Among 11 crystals of space group Cmmm, a degree of spin polarisation near the Fermi level of 18.50 %, within 3.00 %, is sought. Each candidate is calculated in turn with r2SCAN+rVV10 in VASP. All calculations used structures relaxed earlier with PBE.

For all candidates the mean atomic mass is known and listed below.

| candidate | mean atomic mass (u) |
|---|---|
| TaVO4 | 49 |
| CoNiF4 | 32 |
| VMoSe4 | 77 |
| Fe3Co2Ni | 57 |
| NbVO4 | 35 |
| TiVO4 | 27 |
| NbRuO4 | 43 |
| VWO4 | 50 |
| FeCo | 57 |
| CoNi2Cu | 60 |
| PtMoSe4 | 101 |

Earlier results for crystals of space group Cmmm show that a higher mean atomic mass mostly goes with a lower degree of spin polarisation near the Fermi level. This guides the choice of candidates.

The search starts with FeCo, which gives 63.91 %.

This is too high, so the next candidate has a higher mean atomic mass: VMoSe4, with 77 u. It gives 16.95 %.

That is close enough to the target, and this crystal is the one looked for.